## Search among crystals that contain aluminium for a chosen minimum direct gap

Among 12 crystals that contain aluminium, one is sought whose minimum direct gap lies within 0.200 eV of 4.846 eV. Candidates are calculated one after the other, using GLLB-SC in GPAW. PBEsol was used for the preceding structure relaxation.

The mean atomic mass of each candidate is already known and listed below.

<table>
<tr><th>candidate</th><th>structure</th><th>mean atomic mass (u)</th></tr>
<tr><td>Al2S3</td><td>Cc</td><td>30</td></tr>
<tr><td>Li3Al2GaO6</td><td>C2/m</td><td>20</td></tr>
<tr><td>Ga3AlN4</td><td>P-43m</td><td>37</td></tr>
<tr><td>AlGaAu6F12</td><td>R-3m</td><td>75</td></tr>
<tr><td>Al2Te3</td><td>R3</td><td>87</td></tr>
<tr><td>Al2Ga3AsP4</td><td>Cm</td><td>46</td></tr>
<tr><td>Al2GaN3</td><td>P3m1</td><td>28</td></tr>
<tr><td>Ga3AlAs4</td><td>P-43m</td><td>67</td></tr>
<tr><td>AlP</td><td>zinc blende</td><td>29</td></tr>
<tr><td>Al5In3N8</td><td>P3m1</td><td>37</td></tr>
<tr><td>Al2InN3</td><td>P-3m1</td><td>35</td></tr>
<tr><td>AlBAs2</td><td>P3m1</td><td>47</td></tr>
</table>

Earlier data on crystals that contain aluminium link the mean atomic mass to the minimum direct gap. A higher mean atomic mass there mostly means a smaller minimum direct gap. This directs the search.

1. The first run is for Al5In3N8. Its minimum direct gap is 1.198 eV.
2. Too low. Li3Al2GaO6 is chosen next for its lower mean atomic mass of 20 u. The result is 8.441 eV.
3. Linear estimate from the last two results: mean atomic mass of about 28 u. Nearest remaining candidate: Al2GaN3, at 28 u. Result: 4.814 eV.

This crystal is the match. The search took three runs.